**Matching a wanted substitution energy within point defects in crystals that contain titanium**

Which of 8 point defects in crystals that contain titanium has a substitution energy of 7.84 eV, within 0.30 eV? The substitution energy is calculated for one candidate at a time with SevenNet-l3i5+D3(BJ) in SevenNet 0.13.0.

The candidates and their changes in volume per atom, as found in earlier calculations, are these:

| candidate | crystal structure | defect | change in volume (%) |
|---|---|---|---|
| BaTiO3 | R3m | F-doped, cell of 35 atoms | -0.22 |
| ZrTiPb2O6 | Pmm2 | F-doped, cell of 40 atoms | 0.18 |
| HfTiS4 | P3m1 | In-doped, cell of 24 atoms | 2.72 |
| ZrHf2TiO8 | Pmm2 | F-doped, cell of 24 atoms | 0.59 |
| HfTi3O8 | Cm | Bi-doped, cell of 36 atoms | 3.90 |
| TiSi3O8 | Immm | P-doped, cell of 36 atoms | 16.18 |
| TiSnS4 | P3m1 | Bi-doped, cell of 24 atoms | 0.87 |
| HfTiCl8 | P2 | S-doped, cell of 30 atoms | -1.01 |

Previous work on point defects in crystals that contain titanium shows that their changes in volume per atom and substitution energies mostly increase together, which guides the selection.

1. The calculation for F-doped ZrTiPb2O6, the first candidate, gives -0.75 eV.
2. The last value is too low. A larger change in volume per atom points to P-doped TiSi3O8, at 16.18 %, which gives 8.53 eV.
3. To lower the result, we choose Bi-doped HfTi3O8, whose change in volume per atom of 3.90 % is smaller. The calculation gives 6.57 eV.

No crystal meeting the condition was found in three runs. Taken together with the guiding rule, the results narrow the wanted change in volume per atom to the interval between 3.90 % and 16.18 %. The untried candidates all lie outside it, so the search ends. The closest value obtained was 8.53 eV, for P-doped TiSi3O8.